**Searching crystals of space group P-4m2 for a chosen Debye temperature**

We search 8 crystals of space group P-4m2 for a Debye temperature of 416 K, within 10 K, calculating one candidate at a time with r2SCAN+rVV10 in VASP 6.6.1. Earlier calculations give the mean nearest-neighbour distance of each candidate:

| candidate | mean nearest-neighbour distance (Å) |
|---|---|
| SiGeSn2 | 2.6165 |
| Cd2SeS | 2.5728 |
| Mg2SeS | 2.4818 |
| HfSiC2 | 1.9926 |
| Si3Ge | 2.3670 |
| SiGe3 | 2.4174 |
| InAlSb2 | 2.7170 |
| TiSiC2 | 1.9388 |

Among crystals of space group P-4m2, a larger mean nearest-neighbour distance mostly goes with a lower Debye temperature, according to earlier results. This guides our next pick.

1. We start with InAlSb2, whose Debye temperature comes out at 241 K.
2. We need a higher value, so we choose SiGe3, with a smaller mean nearest-neighbour distance of 2.4174 Å. Its result is 420 K.

With 420 K, SiGe3 lies within the tolerance, and we stop.